To see where the minimum direct gap of BN (P6_3/mmc) comes to 5.105 eV within 0.020 eV, I varied the biaxial strain in the (0001) plane and calculated each case with G0W0@PBE in VASP. The atomic positions and cells were taken from a prior rev-vdW-DF2 relaxation. Any run I do has to be at one of -2, -1, 0, +1 and +2 %, as no other settings are possible.

At -1 %, the first result was 5.221 eV. Since the value was too high and one run says nothing about the direction, I checked +1 % too and found 5.005 eV. The last two runs, joined by a straight line, point to about +0.1 %. I went with 0 %, the closest I could do, which gave 5.106 eV. Close enough to the target, so I stopped here.